**Target effective hole mass: candidates from crystals of four elements**

Which of these 13 crystals of four elements comes to an effective hole mass of 2.3 mₑ within 0.1 mₑ? Candidates are taken one at a time, with PBE calculations in VASP. The crystal structures had been relaxed beforehand with PBEsol. Values of band gap already calculated for the candidates:

```
candidate   structure  band gap (eV)
Ca4SbAsO         I4mm          1.071
AlIn2SbP2        Imm2          0.360
TaVAl2O8           Cm          2.264
AgBiTeSe          R3m          0.567
Zn2CdHgS4        P3m1          0.797
SrTi2PbO6        Amm2          1.683
ScInSi2O7          C2          3.710
HfAl2PbO6       I-42m          2.413
Al3GaIn2N6         P1          2.020
HfCd2SnO6        P4/m          1.087
TiSnPb2O6       Fm-3m          2.635
HfSnPb2O6        I4mm          2.442
Al3Ga3WO12         R3          3.092
```

Among crystals of four elements, a larger band gap has mostly gone with a larger effective hole mass in earlier results. The search uses this as a guide. The first candidate is HfSnPb2O6, and its effective hole mass comes out as 0.7 mₑ. Too low. Moving to a larger band gap, we try ScInSi2O7 (3.710 eV), which gives 2.3 mₑ. That is the one. Two runs in all.